This exercise looks for a work function of 5.2 eV, within 0.1 eV, among 12 films with (0001) faces. Candidates are run one after the other with PBEsol in the unnamed code. For each candidate the mean nearest-neighbour distance is already known from previous calculations, as shown below.

| candidate | crystal structure | film | mean nearest-neighbour distance (Å) |
|---|---|---|---|
| Ti4Al3(0001) | P6_3/m | 11.2 Å | 2.7134 |
| Fe6SiSn(0001) | – | 8 Å, Si at the surface | 2.4621 |
| MnFe2Ni9(0001) | P-3m1 | 6.1 Å | 2.4433 |
| InNi3(0001) | P6_3/mmc | 10.4 Å | 2.4962 |
| Mn3Sn(0001) | P6_3/mmc | 6.4 Å | 2.5302 |
| Ni(0001) | R-3m | 12.0 Å | 2.4327 |
| Ti20Al9Ga6(0001) | – | 11 Å, Ga at the surface | 2.7073 |
| Fe3Sn(0001) | P6_3/mmc | 8.5 Å | 2.4977 |
| BaMo3Te3(0001) | P6_3/m | 9.1 Å | 2.7752 |
| CuPd(0001) | – | 8 Å, Pd at the surface | 2.5170 |
| Ba3Ca2Mo15Te15(0001) | – | 11 Å, Ca at the surface | 2.7767 |
| Ga3Pt2(0001) | P-3m1 | 10.5 Å | 2.5565 |

Within films with (0001) faces, earlier results show that the work function is mostly smaller when the mean nearest-neighbour distance is larger. Candidates are chosen with this in mind.

The search begins with Fe3Sn(0001), which gives 4.6 eV.

The value is too low. Ni(0001), with a smaller mean nearest-neighbour distance of 2.4327 Å, comes next and gives 5.2 eV.

This crystal meets the target of 5.2 eV, and the search stops here.